Target: a volume per atom of 24.4 Å³ for Cd3Te2Se (P-3m1), within 0.1 Å³. Calculations with PBEsol in VASP search over pressure. The search is limited to runs at 0, 1.5, 3 and 4.5 GPa.

Starting at 0 GPa gives 25.4 Å³.

The value so far is too high. Since pressure lowers the volume per atom, the next run uses 3 GPa, which gives 24.3 Å³.

That is close enough to 24.4 Å³, within tolerance, so no further run is made.

Interpolating between runs puts exactly 24.4 Å³ at about 2.73 GPa.